Our question is at what biaxial strain in the (0001) plane the volume per atom of ZnNiSn2 (P-3m1) reaches 19.256 Å³, allowing a tolerance of 0.040 Å³. To answer it, we run calculations with SevenNet-l3i5 in SevenNet. Only -3, -2, -1 and 0 % are available as settings for the runs, and any answer must be chosen from among them.

Our first calculation, at 0 %, yields 19.974 Å³. With a value that is too high, we can use what physics tells us to pick the next setting. In this case stretching a crystal usually gives it more volume, which points toward -2 %, and that setting gives 19.476 Å³. From a linear estimate based on the latest two runs, the target should be reached at about -2.9 %. We choose -3 % as the nearest setting and obtain 19.244 Å³. The result lies within the tolerance, which means the search is finished. Reaching 19.256 Å³ took three runs.